### Search over biaxial strain in the (001) plane for the mean nearest-neighbour distance of Ni3Pd2PtSi3 (Pm)

For Ni3Pd2PtSi3 (Pm), the biaxial strain in the (001) plane is sought at which the mean nearest-neighbour distance equals 2.3588 Å to within 0.0003 Å. The runs are done with PBE in Quantum ESPRESSO. The available settings are limited to -2, -1, 0, +1 and +2 %.

A first calculation at 0 % yields 2.3535 Å. So far the value was too low. The next setting, +2 %, lies on the side indicated by the fact that stretching a crystal usually moves its atoms apart. Its result was 2.3598 Å.

A setting between 0 % and +2 %, +1 %, is tried next because the target lies there. It gives 2.3590 Å. At +1 %, the value 2.3590 Å lies within the tolerance, and the search ends after three runs.